We determine, with LDA calculations in the unnamed plane-wave code, the biaxial strain in the (001) plane that brings the volume per atom of Al3Co (P4/mmm) to 13.72 Å³ within 0.01 Å³. Calculations are available only at 0, +0.8, +1.6 and +2.4 %.

The first run, at 0 %, gives 13.51 Å³. It is known that stretching a crystal usually gives it more volume. With the value so far too low, the search moves to +0.8 %, which yields 13.63 Å³. The last two runs, joined by a straight line, point to about +1.40 %. At +1.6 %, the nearest available setting, the result is 13.72 Å³. The result lies within the tolerance, so the search stops here.